Effect of strain along [0001] under uniaxial stress on the transverse strain of Co2NiSi6 (P-3m1)

The strain along [0001] under uniaxial stress at which Co2NiSi6 (P-3m1) attains a transverse strain of 0.47 %, within 0.07 %, is sought through calculations with MACE-MPA-0 in MACE. Values exist only at -2.4, -1.2, +1.2 and +2.4 %, with no intermediate settings.

A first calculation at -2.4 % yields 0.66 %. The value so far is too high. Since a crystal that is stretched in one direction usually shrinks across it, the next run uses +1.2 %, which gives -0.33 %. A linear estimate places the target at about -1.7 %. The run at the nearest setting, -1.2 %, yields 0.32 %. No available setting reaches the target of 0.47 %. The neighbouring settings -2.4 % and -1.2 % give results on either side of it, but neither lies within the tolerance. The closest is -1.2 %, with 0.32 %, and a straight line between the two results reaches the target at about -1.7 %.